This search varies the strain along [11-20] under uniaxial stress for ZnSnO3 (R3c). The target is a uniaxial stress of 2.3 GPa, give or take 0.4 GPa. The calculations use PBEsol in VASP 6.6.1. The settings available for runs are -2, -1, +1 and +2 %, and no others.

At -2 %, the first run yields -4.3 GPa. The current value is too low. The next setting follows from physics, because more stretching needs more tensile stress. We choose +1 %. It yields 2.2 GPa. This result meets the target. The search stops after two runs.